Calculations with PBE in GPAW are used to identify which of 8 iron-doped crystals that contain silicon has a change in volume per atom of 0.210 %, to within 0.050 %. They are done one candidate at a time. The table below lists the distance to the site's neighbours of every candidate, taken from earlier calculations.

| candidate | crystal structure | defect | mean distance to neighbours (Å) |
|---|---|---|---|
| Co3NiSi8 | Fmmm | Fe-doped, cell of 24 atoms | 2.32 |
| SiGeO4 | Cmmm | Fe-doped, cell of 24 atoms | 1.89 |
| Co4Si3Ge | R3 | Fe-doped, cell of 32 atoms | 2.57 |
| CaAl2Si2 | P-3m1 | Fe-doped, cell of 30 atoms | 2.41 |
| Si3Ge4Pb | Amm2 | Fe-doped, cell of 32 atoms | 2.37 |
| TaSiC2 | P6_3mc | Fe-doped, cell of 32 atoms | 2.04 |
| SiGe | P-6m2 | Fe-doped, cell of 36 atoms | 2.34 |
| CoNiSi4 | Pmmn | Fe-doped, cell of 24 atoms | 2.32 |

Earlier results for iron-doped crystals that contain silicon show that those with a larger distance to the site's neighbours mostly have a smaller change in volume per atom. This guides the choice of the next candidate.

The search opens with Fe-doped SiGeO4. Its change in volume per atom is 1.614 %. Too high. We move to a larger distance to the site's neighbours and take Fe-doped TaSiC2, whose distance to the site's neighbours is 2.04 Å. The result is 0.184 %. This agrees with the target of 0.210 % within the tolerance, which identifies the crystal sought after two runs.